Wanted is the pressure at which the density of InSb (zinc blende) comes to 7.84 g/cm³, give or take 0.10 g/cm³. The answer comes from calculations with PBEsol in the unnamed code. Results can be obtained at -2, -1, 0, 0.9, 2.1, 4.5, 9, 15, 22.5 and 30 GPa only.

At 0 GPa, the first calculation gives 5.67 g/cm³. So far the value is too low. It is known that pressure raises the density. This points to 0.9 GPa as the next setting. The result is 5.79 g/cm³. The linear estimate from the last two runs is about 16.27 GPa. The next run uses the nearest available setting, 15 GPa, and gives 7.01 g/cm³.

A straight line through the last two runs reaches the target near 24.59 GPa. The nearest available setting is 22.5 GPa, which gives 7.46 g/cm³. By a straight line through the last two results, the target lies at about 28.83 GPa. The nearest setting available is 30 GPa. There the result is 7.84 g/cm³. This lies within the tolerance. The search ends after five runs.